Here the question is which of 9 crystals that contain phosphorus reaches an estimated Vickers hardness of 6.4 GPa, within 0.1 GPa. We answer it by calculating one candidate after another with MACE-MPA-0 in MACE 0.3.16.

The table below collects the formation energy of every candidate, taken from earlier calculations.

| candidate | structure | formation energy (eV/atom) |
|---|---|---|
| InB4Sb4P | I-4 | 0.3131 |
| In2BAsP2 | Imm2 | −0.0393 |
| Ga4InSbP4 | R3m | −0.2872 |
| GaBPN | P3m1 | −0.3080 |
| Ga3InSbP3 | R3m | −0.2615 |
| GaIn4AsP4 | Imm2 | −0.2565 |
| GaIn5As5P | P3m1 | −0.2374 |
| AlGa7As7P | Cm | −0.3769 |
| Ga3AsP2 | Imm2 | −0.4099 |

The search draws on a trend among crystals that contain phosphorus: in earlier results, those with a higher formation energy mostly show a lower estimated Vickers hardness.

For the first candidate, InB4Sb4P, the calculation gives 4.9 GPa. The result falls short of the target. We turn to a crystal with a lower formation energy, In2BAsP2 with −0.0393 eV/atom, and obtain 4.0 GPa. Against expectation, In2BAsP2 lands further from the target. The formation energy alone does not govern the result, so we keep searching. To raise the result, the next candidate is AlGa7As7P, whose formation energy of −0.3769 eV/atom is lower. It gives 5.2 GPa. Since the value is too low, the search moves to Ga3AsP2, whose formation energy is lower at −0.4099 eV/atom. Its result is 6.4 GPa. The result for Ga3AsP2, 6.4 GPa, meets the target, so the search stops after four runs.